At which biaxial strain in the (001) plane does the band gap of Cd4SeS3 (C2/m) reach 0.31 eV, within 0.01 eV? r2SCAN calculations in VASP 6.6.1 answer this. Calculations are limited to the settings -1.5, -1, -0.5 and 0 %.

Starting point: 0 %, giving 0.35 eV. The first run used an end setting of the range and its result was too high, so only settings on one side remain. The next is -1 %, which gives 0.28 eV. From a straight line through the last two points, the target lies at about -0.57 %. At -0.5 %, the nearest available setting, the run gives 0.31 eV. That meets the target 0.31 eV within the tolerance. Search complete after three runs.